This section seeks the pressure at which ZnSe2C2 (Pc) attains a volume per atom of 15.804 Å³, to within 0.080 Å³, using PET-MAD-S 1.6 as implemented in UPET. Calculations are available only at 0, 2, 4, 6 and 8 GPa, so the answer can be given only in terms of these settings.

The first setting tried is 6 GPa, which gives 14.366 Å³. The value obtained so far is too low, and since pressure lowers the volume per atom, the next run was placed at 2 GPa, which gave 15.201 Å³. The last two runs, joined by a straight line, suggest that the target lies at about -0.9 GPa. The next run therefore uses 0 GPa, the nearest setting available, and gives 15.749 Å³. This lies within the tolerance of the target, and the search therefore ends here.

All of the calculations mentioned in this section are gathered in the following table, which preserves the order in which they were made.

```
pressure (GPa)  volume per atom (Å³)
6                             14.366
2                             15.201
0                             15.749
```